At which biaxial strain in the (001) plane does the volume per atom of TiSi2O6 (C2) reach 13.938 Å³, within 0.040 Å³? Calculations with rigid-ion Morse in LAMMPS are used to answer this question. Within this study, a crystal can be computed at -1.6, -0.8, 0, +0.8 and +1.6 % only.

A first calculation at 0 % yields 14.359 Å³. It is well established that stretching a crystal usually gives it more volume. As the current result was too high, the setting -1.6 % was the sensible next choice, and it returned 13.941 Å³. That is close enough to the target of 13.938 Å³, so the search stops after two runs.